# Selection of a crystal by minimum direct gap from films with (010) faces

The target was a minimum direct gap of 0.865 eV, within 0.100 eV, among 11 films with (010) faces. Each candidate was calculated separately with LDA in CP2K.

Values of the mean nearest-neighbour distance, taken from earlier calculations, were available for all candidates and are listed below.

```
candidate        crystal structure                     film  mean nearest-neighbour distance (Å)
Ge2TeS(010)                     Cm                    6.0 Å                                2.466
Ga3AsN2(010)                Cmc2_1                    8.9 Å                                1.974
K3S2Cl3O7(010)                   –    8 Å, S at the surface                                1.794
CdAs(010)                     Pbca                    7.8 Å                                2.538
In2IBr(010)                   Amm2                    9.3 Å                                3.011
Al2GaN3(010)                     –  14 Å, Al at the surface                                1.860
KClO3(010)                       –    8 Å, O at the surface                                1.731
Ge2SnN4(010)                P2_1/m                    4.8 Å                                1.801
K3Se2Cl3O7(010)                  –   8 Å, Se at the surface                                1.819
AlGa2N3(010)                  Immm                    6.2 Å                                2.040
GaIn2As3(010)                 Imm2                   12.6 Å                                2.504
```

For films with (010) faces, earlier results showed that the minimum direct gap was mostly smaller where the mean nearest-neighbour distance was larger. The search made use of this.

The first candidate, K3S2Cl3O7(010), gave a minimum direct gap of 3.367 eV.

Since the value was above the target, the search moved to a larger mean nearest-neighbour distance with GaIn2As3(010), at 2.504 Å, which gave 0.469 eV.

The linear estimate from the last two results pointed to a mean nearest-neighbour distance of about 2.407 Å, and Ge2TeS(010), whose mean nearest-neighbour distance was 2.466 Å, came closest of the remaining crystals. It gave 0.804 eV.

This was the crystal that had been looked for, and the search ended.